## Search among crystals that contain ruthenium for a crystal with a set density of states near the Fermi level

Among 13 crystals that contain ruthenium, a crystal with a density of states near the Fermi level of 0.418 states/eV per atom, within 0.030 states/eV per atom, is sought. Candidates are calculated one after the other with HSE06 in the unnamed plane-wave code. Below, the candidates are listed together with their mean nearest-neighbour distance, known from earlier calculations.

| candidate | structure | mean nearest-neighbour distance (Å) |
|---|---|---|
| RuMo2 | I4/mmm | 2.6510 |
| Ru3Ge | P6_3/mmc | 2.6105 |
| RuGe | C2/m | 2.4871 |
| IrRuO4 | Cmmm | 1.9309 |
| Al3Rh2Ru | P4/mmm | 2.5479 |
| Ta2CuRu | Cmmm | 2.7416 |
| IrRu3 | P6_3/mmc | 2.6364 |
| Al3Ni2Ru | P4/mmm | 2.5017 |
| AlRu3W2 | P4/mmm | 2.6221 |
| TiRu2MoN4 | P3m1 | 2.0250 |
| Al4Ni3Ru | P4/mmm | 2.4994 |
| Ru8W | I4/mmm | 2.6455 |
| VRuGe | P-6m2 | 2.5176 |

For crystals that contain ruthenium, it is known from earlier results that a larger mean nearest-neighbour distance mostly goes with a higher density of states near the Fermi level. Candidates are chosen with this in mind.

A first calculation was made for RuMo2, giving 0.838 states/eV per atom. Since the result was too high, RuGe was chosen next for its smaller mean nearest-neighbour distance of 2.4871 Å. A value of 0.422 states/eV per atom was obtained. With this result, the crystal sought is identified, and the search is stopped.